The aim is to identify one of 13 crystals that contain silver with a formation energy of -0.23 eV/atom, accurate to 0.03 eV/atom, and PET-OMat-S calculations in UPET are carried out candidate by candidate.

The volume per atom of each candidate is known from earlier calculations and is listed in the following table.

```
candidate   structure  volume per atom (Å³)
Sc2ZrNbAg4       Pmm2                  19.5
CoCuAg2         P-6m2                  14.7
CuAg3Sn2         Immm                  20.0
AlCuAg2         I-4m2                  15.5
Cu4Ag3Rh         Pmm2                  14.4
TaAg3Te2S2       Cmm2                  30.9
AgPd2Ru       Heusler                  15.9
ScAgSeS            Cc                  26.3
Ni3Ag4Mo          R3m                  14.9
NiCu4Ag2Pt     P4/mmm                  13.6
Al4AgAu2Pt       P2_1                  17.1
Co5Ag6Ir         P3m1                  14.7
InAgAu4         P-6m2                  18.9
```

The choice of candidates was guided by earlier results for crystals that contain silver, in which a larger volume per atom is mostly accompanied by a lower formation energy.

The first candidate is AgPd2Ru, whose formation energy comes out as 0.34 eV/atom. The value lies above the target, which points to a candidate whose volume per atom is larger. For CuAg3Sn2, with 20.0 Å³, the result is 0.04 eV/atom. Too high a result leads next to ScAgSeS, whose volume per atom of 26.3 Å³ is larger, and the calculation gives -1.06 eV/atom. Taken together, the results obtained so far and the rule that guided the search place the desired crystal at a volume per atom between 20.0 Å³ and 26.3 Å³, yet none of the untried candidates falls within that window. The closest value came from CuAg3Sn2, at 0.04 eV/atom.